Which of 9 crystals of two elements comes to a Debye temperature of 124.67 K, within 20.00 K, is found by calculating the candidates one after another with PBE in Quantum ESPRESSO 7.5.

Earlier calculations already provide the volume per atom of each candidate, as listed below.

```
candidate	volume per atom (Å³)
ScN (zinc blende)	14.59
YS (rock salt)	21.14
MnS (rock salt)	16.65
ScN (rock salt)	11.47
AgAu (P4/mmm)	17.82
NbH2 (fluorite)	7.88
Si9Pb (I-4)	21.97
ZnO (zinc blende)	12.30
YTl3 (Cu3Au type)	27.12
```

In earlier results for crystals of two elements, the volume per atom and the Debye temperature have mostly moved in opposite directions, so that a larger volume per atom meant a lower Debye temperature. The search follows this trend.

Starting with AgAu, we find a Debye temperature of 179.88 K. To bring the value down toward the target, we take YS, with a larger volume per atom of 21.14 Å³. Its result is 364.32 K. The result for YS moved away from the target, against the rule of thumb, so the volume per atom is not all that counts. The search goes on. To bring the value down toward the target, we take YTl3, with a larger volume per atom of 27.12 Å³. Its result is 136.67 K. The value now falls within the accepted range around the target, so this is the crystal the search was after.